Picking a crystal with a set minimum direct gap from crystals that contain nitrogen

Here the task is to pick, out of 12 crystals that contain nitrogen, one whose minimum direct gap is 3.041 eV, within 0.200 eV. Each candidate is run separately with HSE06 in VASP. All calculations start from structures already relaxed with r2SCAN. Each candidate's mean atomic mass is already available and listed here.

```
candidate  structure  mean atomic mass (u)
YGaIn2N4          Pm                 55.54
Y5GaN6         P-6m2                 49.86
Ga4SbN3       P6_3mc                 55.33
GaAl3N4         R-3m                 25.84
InN              R3m                 64.41
Sc2AlInN4       Cmmm                 35.97
TaSN          P2_1/c                 75.67
Al3P2N          P3m1                 26.15
AlBN2            R3m                 16.45
Al7InN8        P-3m1                 25.98
AlIn7N8           Pm                 58.92
Sc2AlN3        P-3m1                 26.49
```

To pick the next candidate, it helps that earlier results for crystals that contain nitrogen show the minimum direct gap mostly falling as the mean atomic mass rises: a higher mean atomic mass tends to mean a smaller minimum direct gap.

1. First up is Al7InN8, which gives 5.306 eV.
2. Since the result is above the target, I picked Y5GaN6, with a higher mean atomic mass of 49.86 u, and got 2.014 eV.
3. A straight line through the last two results puts the target at a mean atomic mass of about 42.41 u. Of those left, Sc2AlInN4 comes nearest (35.97 u), and it gives 2.073 eV.
4. Too low. Moving to a lower mean atomic mass, the next candidate is Sc2AlN3 at 26.49 u, giving 3.059 eV.

With that, the search is over, since this crystal meets the target within tolerance.